# Screening crystals that contain arsenic by band gap

Target: a band gap of 0.8 eV, within 0.1 eV. Candidates: 8 crystals that contain arsenic. I calculate them one by one with WC, in PySCF. Structural relaxation was done separately, with PBEsol.

Known mean atomic mass for all candidates:

| candidate | structure | mean atomic mass (u) |
|---|---|---|
| Nb2AsP | Imm2 | 73 |
| AlGa7As8 | P-4m2 | 70 |
| BAs | wurtzite | 43 |
| InB5As6 | Cm | 52 |
| GaAlAs2 | P3m1 | 62 |
| Al2BiAs | P-4m2 | 84 |
| Al2Ga3As3P2 | Cm | 55 |
| Cs2LiAsBr6 | P4/mmm | 83 |

Among crystals that contain arsenic, a higher mean atomic mass has mostly gone with a smaller band gap in earlier results. This guides my choice. Starting with AlGa7As8: 0.5 eV. Too low a result was obtained, and the next candidate, GaAlAs2, was picked for its lower mean atomic mass of 62 u. Its result is 0.7 eV. So this is the one, and I stop here.